Search over strain along [010] under uniaxial stress for a given transverse strain of Zr3HfSe6S2 (Pm)

The runs below seek the strain along [010] under uniaxial stress at which Zr3HfSe6S2 (Pm) has a transverse strain of 0.22 %, within 0.05 %. All of them were carried out with PBE+D3(BJ) in VASP. Calculations in this data set can be run only at -3, -1.5, +1.5 and +3 %, and no intermediate settings are available.

Starting at +3 %, the value obtained is −0.55 %. The value so far was too low, and since a crystal that is stretched in one direction usually shrinks across it, the search moved to +1.5 %, which gave −0.27 %.

From a straight line through the previous two points, the target should lie at about −1.1 %. The run at −1.5 %, the closest setting available, returns 0.24 %. The result falls within the tolerance around the target 0.22 %, which ended the search after three runs.